# A target density: choosing among crystals that contain selenium

Suppose we need a density of 5.047 g/cm³, within 0.100 g/cm³, and have 12 crystals that contain selenium to choose from. Using PBE+D3(BJ) in VASP 6.6.1, we calculate the density of one candidate after another.

This table lists the known mean atomic mass of each candidate.

```
candidate,structure,mean atomic mass (u)
BiPTe2Se,R3m,114.8
BiSbSe2Cl2,P2_1/m,93.3
Sb4SeS5,Cm,72.6
SiSn3Se8,P-3m1,84.7
TiNbSnSe6,Cm,81.5
NbW3Te2Se6,Pm,114.5
Nb2W2TeSe7,Pm,102.8
Al2Ga2In4Se5S3,Pm,71.5
Ta2WMoSe8,Pmm2,106.1
SiSnSe4,P-3m1,77.1
Mo4Se3S5,Cm,65.1
GeSn3Se6S2,P-3m1,80.6
```

For crystals that contain selenium, earlier results suggest that the density is mostly higher when the mean atomic mass is higher. We let this guide the search.

First comes SiSn3Se8: 5.765 g/cm³.

To come down, we choose SiSnSe4, whose mean atomic mass is lower, at 77.1 u. Its result is 5.514 g/cm³.

This lies above the target. A crystal with a lower mean atomic mass comes next, namely Al2Ga2In4Se5S3 (71.5 u), and the result is 4.600 g/cm³.

Fitting a straight line to the last two points suggests a mean atomic mass of about 74.2 u. The candidate closest to that is Sb4SeS5 (72.6 u): 5.012 g/cm³.

This crystal meets the target within the tolerance, and the search ends after four runs.